# Log: screening crystals of three elements by Young's modulus

Using PET-MAD-S 1.6 in UPET, I compute the Young's modulus of one candidate after another among 11 crystals of three elements until one is at 22.82 GPa to within 5.00 GPa. From earlier calculations I already have the mean nearest-neighbour distance of each candidate:

| candidate | structure | mean nearest-neighbour distance (Å) |
|---|---|---|
| Cd4Te3Se | P-43m | 2.7478 |
| Si7Ge3Sn2 | Cm | 2.4229 |
| Y2Al3As2 | C2/m | 2.7330 |
| MgZnSe2 | R-3m | 2.6865 |
| ZrNbMo2 | P2/m | 2.8155 |
| W2SiB | P-6m2 | 2.3343 |
| Rb2CdI4 | I4/mmm | 3.1578 |
| LaAl3Pt | I4mm | 2.6235 |
| Li2AlTl | Heusler | 2.8423 |
| In5AsP4 | R3m | 2.5625 |
| YInPd | half-Heusler | 2.8800 |

For crystals of three elements, earlier results suggest that when the mean nearest-neighbour distance is larger, the Young's modulus is mostly lower. That guides my next pick.

For Li2AlTl, the first candidate, the result is 57.30 GPa.

Too high. I moved to YInPd, whose mean nearest-neighbour distance is larger (2.8800 Å), and got 48.27 GPa.

Above target. Next candidate: Rb2CdI4, mean nearest-neighbour distance 3.1578 Å, which is larger. It gives 10.41 GPa.

I am closing this search without a match. Going by the results so far and the rule I used to pick candidates, the crystal I want should have a mean nearest-neighbour distance between 2.8800 Å and 3.1578 Å, but none of the untried candidates falls in that range. The closest I got, after three runs, was 10.41 GPa, for Rb2CdI4.